### A target mean nearest-neighbour distance among crystals of space group F-43m that contain iridium

Using MACE-MPA-0 in MACE 0.3.16, I calculate the mean nearest-neighbour distance of one candidate at a time until one of 10 crystals of space group F-43m that contain iridium reaches 2.709 Å, within 0.020 Å. For every candidate I already know the mean atomic mass, as the following table shows.

```
candidate	mean atomic mass (u)
LiAlIr4O8	66
MnCoIrSi	84
SrCaScIrO6	46
TiTaIr4	166
CoCuIr4O8	73
ScVIr6B	140
TiAlCuIr	83
LiScIr4O8	68
ScNbIr6B	145
ScTiIr6B	140
```

For crystals of space group F-43m that contain iridium, earlier results suggest that the mean nearest-neighbour distance is mostly larger where the mean atomic mass is higher. I let this guide the search.

1. I start with MnCoIrSi, whose mean nearest-neighbour distance comes out as 2.532 Å.
2. That is too low, so I turn to a crystal with a higher mean atomic mass: ScVIr6B, whose mean atomic mass is 140 u. It gives 2.230 Å.
3. The result for ScVIr6B moved away from the target, against the rule of thumb, so the mean atomic mass is not all that counts. I carry on with the search. To bring the value up, I go to a crystal with a higher mean atomic mass: TiTaIr4 (166 u). It gives 2.713 Å.

With this crystal I have found the one with 2.709 Å, after three runs in all.